Searching films with (11-20) faces for a wanted surface energy

Among 15 films with (11-20) faces, the one with a surface energy of 2.266 J/m² is to be found, to within 0.080 J/m². The candidates are calculated one at a time in UPET 0.3.1 with PET-OMat-S. For each candidate, the mean nearest-neighbour distance has been calculated before. The values are as follows.

| candidate | crystal structure | film | mean nearest-neighbour distance (Å) |
|---|---|---|---|
| PdIr(11-20) | R-3m | 5.4 Å | 2.5684 |
| Al2InAsP2(11-20) | P3m1 | 8.0 Å | 2.4106 |
| Al3NiPd(11-20) | P3m1 | 6.1 Å | 2.4696 |
| TaSi2C3(11-20) | P3m1 | 7.9 Å | 1.8848 |
| CaAl2GaAs(11-20) | P3m1 | 8.5 Å | 2.6510 |
| Al3NiPt(11-20) | P3m1 | 8.2 Å | 2.4708 |
| Al3AsP2(11-20) | P3m1 | 9.8 Å | 2.3727 |
| GaInSb2(11-20) | P3m1 | 9.1 Å | 2.7265 |
| Al3Ga2As5(11-20) | R3m | 6.0 Å | 2.4658 |
| HfTiVN3(11-20) | P3m1 | 9.2 Å | 2.0331 |
| AlGa4As5(11-20) | R3m | 8.1 Å | 2.4673 |
| MoP(11-20) | WC type | 11.3 Å | 2.4255 |
| AlCu(11-20) | R-3m | 6.9 Å | 2.5478 |
| CdPbTeSe(11-20) | R3m | 6.5 Å | 2.7816 |
| CeAg2As2(11-20) | P-3m1 | 8.7 Å | 2.6980 |

Among films with (11-20) faces, a larger mean nearest-neighbour distance has mostly been found together with a lower surface energy in earlier results. The search is guided by this rule. The search is started with AlGa4As5(11-20). Its surface energy comes out as 0.578 J/m². The result lies below the target. For this reason HfTiVN3(11-20) is taken next, as its mean nearest-neighbour distance is smaller (2.0331 Å). A value of 2.260 J/m² is obtained. This crystal is therefore the one that was looked for, and the search is complete.